Selection among point defects in crystals that contain titanium by substitution energy

The aim is to identify which of 11 point defects in crystals that contain titanium has a substitution energy of 11.470 eV, within 0.070 eV. The substitution energy is calculated for one candidate at a time, using HSE06 in the unnamed plane-wave code.

Earlier calculations provide the distance to the site's neighbours for every candidate, as summarised in the following table.

| candidate | crystal structure | defect | mean distance to neighbours (Å) |
|---|---|---|---|
| TiZnO3 | R-3 | Cd-doped, cell of 40 atoms | 2.258 |
| Ti2Sn | P6_3/mmc | Hf-doped, cell of 36 atoms | 3.047 |
| Ti2PdPt9 | P4/mmm | Cu-doped, cell of 24 atoms | 2.713 |
| Ti3In | P6_3/mmc | Cd-doped, cell of 24 atoms | 2.934 |
| Ti2InN | P6_3/mmc | B-doped, cell of 32 atoms | 2.138 |
| TiO2 | I4_1/amd | Cu-doped, cell of 54 atoms | 1.914 |
| TiCo2 | cubic Laves | Ir-doped, cell of 24 atoms | 2.400 |
| Ti2Cu | I4/mmm | Ta-doped, cell of 27 atoms | 2.820 |
| TiS | NiAs type | V-doped, cell of 36 atoms | 2.434 |
| Ti2N | I4_1/amd | Zr-doped, cell of 30 atoms | 2.180 |
| Ti2Pd | I4/mmm | Au-doped, cell of 27 atoms | 2.764 |

In earlier results for point defects in crystals that contain titanium, those with a larger distance to the site's neighbours have mostly shown a lower substitution energy. The search makes use of this relation when selecting candidates. For Au-doped Ti2Pd, the first crystal considered, the calculation gives 0.640 eV. As the result is too low, a candidate with a smaller distance to the site's neighbours is taken next. For B-doped Ti2InN (2.138 Å), the calculation gives 1.891 eV. This is too low, so a crystal with a smaller distance to the site's neighbours is chosen next: Cu-doped TiO2, with a distance to the site's neighbours of 1.914 Å. It gives 11.449 eV. This is the crystal that was sought, and the search concludes here.